The goal is an ionisation energy of 5.407 eV for InP (zinc blende), within 0.010 eV. We vary the thickness of a film with (110) faces and calculate each setting with PBE in GPAW. The workflow accepts only 4.2, 8.4, 12.6 and 16.8 Å as settings, so the answer has to come from this list.

We begin with 16.8 Å, which gives 5.176 eV.

Our first run sits at an extreme setting, and its value comes out too low. Only settings on one side remain, so we try 8.4 Å next, which gives 5.240 eV.

The last step goes the right way but not far enough, so we continue to 4.2 Å. It gives 5.401 eV.

That is within the tolerance, so no further runs are needed.